For PtS2 (CdI2 type), the share of Pt replaced by V is varied until the lattice parameter a reaches 3.552 Å within 0.002 Å, with each run calculated by r2SCAN+D3(BJ) in VASP. At settings other than 0, 11.11, 16.67 and 25 %, no runs could be done.

We start at 16.67 %, which gives 3.532 Å. This is too low, and one run does not show which way to go, so a second run is made at 0 %. It gives 3.552 Å. This meets the target within the tolerance, which ended the search.